Calculations with PBE in VASP 6.6.1 are used to find the pressure that brings the static permittivity of ScCuS2 (P3m1) to 19.74, within 0.10. Calculations are available only at the following settings: 0, 1.5, 3 and 6 GPa.

The run at 6 GPa comes first and gives 18.78. Because the first setting lay at the limit of the range and the value came out too low, only one side is left to search. The run at 1.5 GPa gives 20.08. The last two runs, joined by a straight line, meet the target at about 2.7 GPa. The run at 3 GPa, the nearest available, gives 19.53. The search ends without a setting that meets the target. The settings 1.5 GPa and 3 GPa are adjacent, and their results enclose 19.74, yet both lie outside the tolerance. Of the two, 3 GPa comes closest with 19.53. Interpolating linearly gives about 2.4 GPa.

The table lists each of these runs in sequence.

\begin{tabular}{lr}
\hline
pressure (GPa) & static relative permittivity \\
\hline
6 & 18.78 \\
1.5 & 20.08 \\
3 & 19.53 \\
\hline
\end{tabular}